Target for Na3AsS4 (P-42_1c): an electron affinity of 4.39 eV, within 0.01 eV. I change the thickness of a film with (001) faces and calculate each setting with rev-vdW-DF2 in CP2K. The structures are not relaxed at this level. I took them from a PBE relaxation done beforehand. I can only run the calculations at 7.2, 10.8, 14.4 and 18 Å.

At 7.2 Å the result is 4.32 eV. My starting point was already at the end of the range, and the result there was too low. That leaves only one direction to go, so the next run was 10.8 Å, which gave 4.39 eV. This is within tolerance, so the search ends after two runs.